Finding the strain along [11-20] under uniaxial stress at which MgSe (wurtzite) reaches a target mean nearest-neighbour distance

Question: what strain along [11-20] under uniaxial stress gives MgSe (wurtzite) a mean nearest-neighbour distance of 2.5640 Å, within 0.0006 Å? The runs below use PBEsol as implemented in VASP 6.6.1. Runs are available at -2.25, -1.5, -0.75 and 0 % and at no other settings.

I start at 0 % and obtain 2.5688 Å. My current result is too high, and stretching a crystal usually moves its atoms apart. I therefore chose -0.75 % and obtained 2.5657 Å.

A linear estimate from the two latest runs gives about -1.16 %. The closest setting I can use is -1.5 %. It gives 2.5626 Å. I stop here without a hit. The target, 2.5640 Å, falls between the results for the adjacent settings -1.5 % and -0.75 %, and neither result is close enough. I record -1.5 % as the closest, with 2.5626 Å, and a linear estimate of about -1.16 % for the point where 2.5640 Å would be reached.